Which biaxial strain in the (0001) plane brings the Fermi velocity of MnFeTe2 (P-3m1) to 3.299 ×10⁵ m/s, give or take 0.020 ×10⁵ m/s? The calculations below, done with PBE in FLEUR, settle it. For the structures themselves, a prior relaxation with PBEsol was used. Runs were only possible at -1, -0.5, 0, +0.5 and +1 %, so the answer is limited to those points.

First try: 0 %, which gives 3.360 ×10⁵ m/s.

That is too high, and one run doesn't show which way to go, so the second run is at −0.5 %. It gives 3.286 ×10⁵ m/s. With that, the target is met within tolerance and no further runs are needed.